Determination of the biaxial strain in the (0001) plane that yields a prescribed in-plane stress in GeSnSe2 (R-3m)

At which biaxial strain in the (0001) plane does the in-plane stress of GeSnSe2 (R-3m) come to 0.50 GPa, within 0.09 GPa? This is determined below with PBEsol+SOC in the unnamed code. The settings considered here are restricted to -1, -0.5, +0.5 and +1 %.

Starting at −0.5 %, the calculation gives −0.46 GPa. It is known that more stretching needs more tensile stress. With the current value too low, the calculation was therefore repeated at +0.5 %, which yielded 0.46 GPa. The result is therefore sufficiently close to the target of 0.50 GPa, and no further runs were needed.